**Which biaxial strain in the (001) plane brings Sc5Al2N7 (C2/m) to the wanted volume per atom?**

Our target is a volume per atom of 10.184 Å³ for Sc5Al2N7 (C2/m), within 0.010 Å³. We vary the biaxial strain in the (001) plane and calculate each setting with PBEsol in GPAW. We restrict the search to -1.5, -1, -0.5 and 0 %, since the setup allows runs at these settings only.

At 0 %, the first calculation yields 10.404 Å³.

The last run leaves the value too high. It is known that stretching a crystal usually gives it more volume. Accordingly, the next run takes -0.5 %, giving 10.330 Å³.

By a linear estimate, the target lies at about -1.49 %. The run at -1.5 %, the nearest available setting, gives 10.185 Å³.

This is within the tolerance, so the search ends.